Among 15 crystals of space group P2 that contain oxygen, we are looking for one whose band gap is 4.10 eV, to within 0.10 eV. Each candidate is calculated in turn with PBEsol in GPAW. For each candidate, the volume per atom is already known from earlier calculations. The values are collected in the following table.

| candidate | volume per atom (Å³) |
|---|---|
| Y2TaNbO8 | 11.991 |
| La2TaNbO8 | 13.532 |
| YScTa2O8 | 12.043 |
| MgZrTa2O8 | 11.570 |
| AlCuMo2O8 | 10.219 |
| MgZnMo2O8 | 10.815 |
| Na6BiSbO8 | 12.701 |
| AlCuW2O8 | 10.372 |
| SiGeSnPbO8 | 10.525 |
| Lu2TaNbO8 | 11.684 |
| Sc2TaNbO8 | 11.517 |
| InCuW2O8 | 11.519 |
| ZnCdW2O8 | 11.682 |
| MgHfTa2O8 | 11.558 |
| ZrSiGePbO8 | 10.660 |

Among crystals of space group P2 that contain oxygen, a larger volume per atom usually goes with a larger band gap, according to earlier results. This helps us decide which candidate to try next. First up is MgZnMo2O8. Its band gap is 2.36 eV. The result is below the target. We therefore move to a larger volume per atom and try YScTa2O8 (12.043 Å³), which gives 4.12 eV. This is the crystal that meets the target, found after two runs.